Finding the biaxial strain in the (001) plane that gives ScN (rock salt) a target mean nearest-neighbour distance

Calculations with PBEsol in VASP are used to find out at which biaxial strain in the (001) plane the mean nearest-neighbour distance of ScN (rock salt) equals 2.2206 Å, to within 0.0010 Å. No run can be made at settings other than 0, +0.75, +1.5 and +2.25 %.

At 0 %, the first calculation gives 2.2363 Å. The first run used the setting at one end of the available range, and its result was too high. Only settings on one side of it remain, so the next run uses +1.5 %, which gives 2.2201 Å. This meets the target: at +1.5 %, the result is 2.2201 Å. In total, two runs were needed. An interpolation between the runs puts the point of exactly 2.2206 Å at about +1.454 %.